Calculations with MACE-MPA-0 in MACE were run for ZnHgSe2 (Cm) to find the strain along [001] under uniaxial stress giving a mean nearest-neighbour distance of 2.554 Å, within 0.001 Å. Only the settings -1, 0, +1 and +2 % were accessible to the calculations.

Starting at 0 %, the calculation returned 2.548 Å. The result was too low, and it is known that stretching a crystal usually moves its atoms apart. The search therefore moved to +1 %, which gave 2.551 Å. A straight line through the last two runs reached the target at about +2.0 %. The nearest available setting was +2 %, which gave 2.554 Å. This was within the tolerance, and the search ended there.